Screening films with (11-20) faces for a given electron affinity

Among 10 films with (11-20) faces, we look for one whose electron affinity is 4.277 eV, to within 0.090 eV. Each candidate is calculated separately with PBE, using Quantum ESPRESSO.

Earlier calculations provide the band gap of every candidate, which we collect here.

\begin{tabular}{lrrr}
\hline
candidate & crystal structure & film & band gap (eV) \\
\hline
Li4IN(11-20) & R-3m & 5.8 Å & 1.734 \\
ScAlN2(11-20) & P3m1 & 6.7 Å & 2.197 \\
MgZrO3(11-20) & R3c & 10.7 Å & 3.748 \\
B2PN(11-20) & P3m1 & 4.3 Å & 0.203 \\
InAlSb2(11-20) & R3m & 9.1 Å & 0.865 \\
SiGe(11-20) & R-3m & 5.9 Å, H-capped & 1.436 \\
LiBC(11-20) & P6\_3/mmc & 4.1 Å & 0.264 \\
SiC(11-20) & P-6m2 & 6.2 Å & 0.790 \\
Ga2AsN(11-20) & R3m & 7.3 Å & 0.478 \\
Al2Ga2SbAs3(11-20) & R3m & 10.4 Å & 0.715 \\
\hline
\end{tabular}

Among films with (11-20) faces, a larger band gap has mostly gone together with a smaller electron affinity in earlier results. This helps us decide which candidate to try next.

We start the search with Ga2AsN(11-20) and obtain 4.428 eV. This is too high, so we turn to a crystal with a larger band gap: SiC(11-20), whose band gap is 0.790 eV. It gives 4.352 eV. This crystal is the one we were looking for, so the search ends here.